Dependence of the lattice parameter c of Si3Ge3N8 (Pm) on share of Si replaced by Sn, with a search for a set value

The question addressed here is at which share of Si replaced by Sn the lattice parameter c of Si3Ge3N8 (Pm) equals 8.541 Å to within 0.030 Å. Calculations with MACE-MPA-0 in MACE 0.3.16 are used to answer it. The available runs are restricted to the settings 0, 33.3, 66.7 and 100 %.

The initial run is made at 0 % and gives 7.889 Å. Because the initial run was made at the extreme setting and its value was too low, the search could continue in one direction only. At 33.3 % the value is 8.142 Å.

Drawing a straight line through the two most recent results gives about 86 % for the target. The run at 100 %, the nearest available setting, gives 8.526 Å. This meets the target within the tolerance, and the search is concluded.

The following table summarises every run in the order in which it was carried out.

```
share replaced (%)  c (Å)
0                   7.889
33.3                8.142
100                 8.526
```